The problem is to find which of 12 crystals of space group Cm that contain selenium has a band gap of 0.67 eV, within 0.07 eV. The band gap is calculated with HSE06@PBE in GPAW 26.7.0, for one candidate at a time. The geometries were not optimized anew: they had been relaxed beforehand with PBE. The known values of the mean atomic mass for the candidates are given in the following table.

| candidate | mean atomic mass (u) |
|---|---|
| Mg3Hg3SeS5 | 76.16 |
| Mg2Cd2TeSe3 | 79.74 |
| Mg5Cd3Se3S5 | 53.50 |
| ZnCd2Se2S | 80.03 |
| MgCdSeS | 61.94 |
| Mg2Zn2TeSe3 | 67.99 |
| Zn2Cd2HgSe3S2 | 85.72 |
| Mg2Hg2TeSe3 | 101.79 |
| MgCd5Te3Se2S | 96.60 |
| Cd4TeSe3 | 101.77 |
| MgSn2Pb2Te2Se3 | 116.82 |
| Mg4ZnCd3Se3S5 | 56.07 |

Earlier results for crystals of space group Cm that contain selenium show that those with a higher mean atomic mass mostly have a smaller band gap. This guides the choice of the next candidate.

For Cd4TeSe3, the first candidate, the band gap is found to be 1.07 eV. As the result is too high, we proceed to MgSn2Pb2Te2Se3, whose mean atomic mass of 116.82 u is higher. The calculation gives 0.70 eV. This meets the requirement, and the search is complete after two runs.